## Strain along [100] under uniaxial stress as a handle on the mean nearest-neighbour distance of Ta2AsP (Imm2)

For Ta2AsP (Imm2), we want the strain along [100] under uniaxial stress that gives a mean nearest-neighbour distance of 2.5731 Å within 0.0006 Å. Calculations with PBE in GPAW settle this. Keep in mind that runs can be done only at 0, +0.75, +1.5 and +2.25 %.

Our first run is at +1.5 %. It yields 2.5696 Å. So far the result is too low, and stretching a crystal usually moves its atoms apart. That points to +2.25 % as the next setting. It gives 2.5732 Å.

The result lies within the tolerance, and the search is done after two runs. Interpolation between the runs gives about +2.229 % for exactly 2.5731 Å.